**Worked example: finding the biaxial strain in the (001) plane at which Cs2BrCl (P4/mmm) reaches a chosen minimum direct gap**

We want the biaxial strain in the (001) plane that brings the minimum direct gap of Cs2BrCl (P4/mmm) to 6.266 eV, with a tolerance of 0.030 eV. To find it, we run calculations with HSE06 in PySCF at several settings. A relaxation with PBEsol provided the crystal structures for these calculations. Only the settings -3, -1.5, 0, +1.5 and +3 % are open to us, so we work with these.

At 0 %, the first calculation gives 6.106 eV. That is too low. From one run we cannot tell which way to go, so we try -1.5 % next. It gives 6.274 eV. This meets the target of 6.266 eV within the tolerance, which took two runs in all.